The question is which of 14 crystals that contain molybdenum reaches a formation energy of -0.377 eV/atom, to within 0.030 eV/atom. Each candidate is calculated separately with rev-vdW-DF2, using VASP.

Before choosing, we collect what is already known. Earlier calculations provide the mean nearest-neighbour distance for each candidate:

| candidate | mean nearest-neighbour distance (Å) |
|---|---|
| Mo2Te2SeS (P-6m2) | 2.599 |
| W2Mo2Te6SeS (Cm) | 2.637 |
| VMoTe3Se (P3m1) | 2.654 |
| NbMoSe4 (Cm) | 2.559 |
| Ti3MoSe6S2 (P3m1) | 2.517 |
| PdMoTe4 (P2/m) | 2.713 |
| W2MoSnS8 (P-6m2) | 2.460 |
| Zr2Mo3Sn2C3 (P3m1) | 2.292 |
| Mo4Te3Se3S2 (Pm) | 2.570 |
| WMo3Te6S2 (Pm) | 2.572 |
| NbCr2MoN2 (P4mm) | 2.051 |
| TaMoTe4 (Pm) | 2.748 |
| ReMoS4 (Cm) | 2.395 |
| WMoTe3S (Pm) | 2.574 |

To decide which candidate to try, we use what is known about crystals that contain molybdenum. Earlier results show that those with a larger mean nearest-neighbour distance mostly have a higher formation energy.

First, Mo2Te2SeS is calculated. The result is a formation energy of -0.504 eV/atom. To raise the result, we choose a larger mean nearest-neighbour distance. The candidate VMoTe3Se (2.654 Å) gives -0.360 eV/atom. The result lies within the tolerance around the target, which makes this crystal the answer to the search.